CdS (wurtzite): vary thickness of a film with (10-10) faces until the mean nearest-neighbour distance is 2.501 Å (tolerance 0.002 Å). Calculated with PBE using GPAW 26.7.0. Runs are available only at 3.6, 7.3, 10.9 and 14.6 Å.

Run 1, at 3.6 Å: 2.470 Å. Result of the first run is below the target. That run already sat at the limit of the range, so the search can only move one way. 10.9 Å gives 2.501 Å. That meets the tolerance. No further runs needed.